## Worked exercise: searching crystals of space group Fd-3m for a given density

The task is to find, among 9 crystals of space group Fd-3m, a crystal with a density of 6.138 g/cm³, within 0.200 g/cm³. The density is computed for one candidate after another, using r2SCAN+rVV10 in the unnamed code. The table below gives the known mean atomic mass of every candidate.

```
candidate,mean atomic mass (u)
Lu2Zr2O7,58.58
Lu2Hf2O7,74.45
Lu2Sn2O7,63.58
Lu2Ge2O7,55.20
Lu2Ti2O7,50.70
Ga3O4,39.02
La2Zr2O7,52.02
TiO2,26.62
GeO2,34.88
```

We can use a trend found in earlier results for crystals of space group Fd-3m. In these crystals, the density is mostly higher where the mean atomic mass is higher. That guides our choice. We start with Lu2Ge2O7. The calculation gives 8.595 g/cm³. The last result lies above the target. We pick Ga3O4, since its mean atomic mass of 39.02 u is lower. Its result is 5.982 g/cm³. The tolerance is met. We have found the crystal after two runs.